**Finding the pressure that gives FeCo (CsCl type) a set lattice parameter a**

We calculate the lattice parameter a of FeCo (CsCl type) with r2SCAN+rVV10 in VASP at several values of the pressure until it equals 2.8216 Å within 0.0010 Å. Runs are possible only at 0, 1.5, 3 and 4.5 GPa.

First, at 0 GPa, the result is 2.8279 Å. So far the value is too high, and pressure usually shortens the lattice parameters. This points to 3 GPa, giving 2.8148 Å. A linear estimate puts the target at about 1.4 GPa, so 1.5 GPa is next and gives 2.8212 Å. This lies within the tolerance. Done after three runs.

The runs are listed below in the order in which they were made.

| pressure (GPa) | a (Å) |
|---|---|
| 0 | 2.8279 |
| 3 | 2.8148 |
| 1.5 | 2.8212 |